# Searching among crystals that contain bismuth for a given Fermi velocity

The question is which of 11 crystals that contain bismuth reaches a Fermi velocity of 7.74 ×10⁵ m/s, within 0.20 ×10⁵ m/s. We answer it by calculating one candidate after the other with PBEsol in GPAW.

Earlier calculations have already provided the mean nearest-neighbour distance for all candidates. They are collected in the following table.

```
candidate              mean nearest-neighbour distance (Å)
NiCu2Bi (Heusler)                                    2.685
AuBi (P4/mmm)                                        3.113
AuSn2Bi (P-3m1)                                      2.927
AlBBiAs (P3m1)                                       2.277
TlBi2 (P6/mmm)                                       3.276
MgPdBi (half-Heusler)                                2.784
BiTe (rock salt)                                     3.195
LiNiRhBi (F-43m)                                     2.687
BeGeBi2 (P3m1)                                       2.580
BiSb (rock salt)                                     3.144
AgAu2Bi (F-43m)                                      2.960
```

A useful guide comes from earlier results for crystals that contain bismuth. Those with a larger mean nearest-neighbour distance mostly have a higher Fermi velocity, so we pick candidates with this in mind.

The first candidate is AgAu2Bi, and its Fermi velocity comes out as 9.94 ×10⁵ m/s. The result is above the target. We therefore try LiNiRhBi, with a smaller mean nearest-neighbour distance of 2.687 Å, and obtain 3.80 ×10⁵ m/s. By a straight-line estimate, we want a mean nearest-neighbour distance of about 2.862 Å. The remaining candidate closest to this is AuSn2Bi, at 2.927 Å, and it gives 9.49 ×10⁵ m/s. A straight line through the last two results puts the target at a mean nearest-neighbour distance of about 2.853 Å. Among the crystals left, MgPdBi comes nearest, with 2.784 Å, and it gives 8.52 ×10⁵ m/s. After four runs, the search ends without a match. Taken together, the results so far and the rule that guided the search place the wanted crystal at a mean nearest-neighbour distance between 2.687 Å and 2.784 Å, yet none of the untried candidates falls in that range. The closest result was that of MgPdBi, at 8.52 ×10⁵ m/s.